Using MACE-MPA-0+D3(BJ) in MACE, we calculated the maximum zone-centre phonon frequency without LO shift of one candidate at a time, looking among 13 crystals of space group C2/m that contain sulfur for a value of 237.21 cm⁻¹ within 9.00 cm⁻¹. The volume per atom of each candidate was already known from earlier calculations and is listed below.

| candidate | volume per atom (Å³) |
|---|---|
| BiSbTe2S | 30.1 |
| Mg3Zn2Be3S8 | 16.4 |
| Ti2Sn3S10 | 20.6 |
| SiSn3S8 | 21.2 |
| HfSn2S6 | 22.0 |
| HfSn4S10 | 22.1 |
| Zr3Se4S2 | 23.7 |
| Mg3Zn2Pb3S8 | 20.5 |
| Bi2Sb2Te3S3 | 29.5 |
| ZrSn3S8 | 22.2 |
| ZrHf2TiS8 | 21.1 |
| Bi4Te4SeS | 31.5 |
| AsS2 | 22.3 |

For crystals of space group C2/m that contain sulfur, earlier results indicated that a larger volume per atom mostly went with a lower maximum zone-centre phonon frequency without LO shift. We used this to choose among the candidates. We began with Mg3Zn2Be3S8 and obtained 678.57 cm⁻¹. Being too high, the result led to the choice of Bi4Te4SeS, a crystal with a larger volume per atom of 31.5 Å³, which yielded 197.58 cm⁻¹. Treating the last two results as lying on a straight line suggested a volume per atom of about 30.3 Å³, so BiSbTe2S, with 30.1 Å³, was calculated next, yielding 231.22 cm⁻¹. This crystal fell within the tolerance, so the search was complete after three runs.